For GaIn3Se3S (P3m1), we look for the biaxial strain in the (0001) plane at which the volume per atom equals 25.4 Å³ within a tolerance of 0.1 Å³. The answer is found by running PBE+D3(BJ) calculations in GPAW at several settings. The settings available for runs are -4.5, -3, -1.5 and 0 %, and each run uses exactly one of them.

The initial run is made at -1.5 % and gives 26.7 Å³.

The result up to here was too high. Given that stretching a crystal usually gives it more volume, the appropriate next setting was -4.5 %, and it gave 25.5 Å³. The run at -4.5 % gives 25.5 Å³, which meets the target of 25.4 Å³. In all, two runs were needed.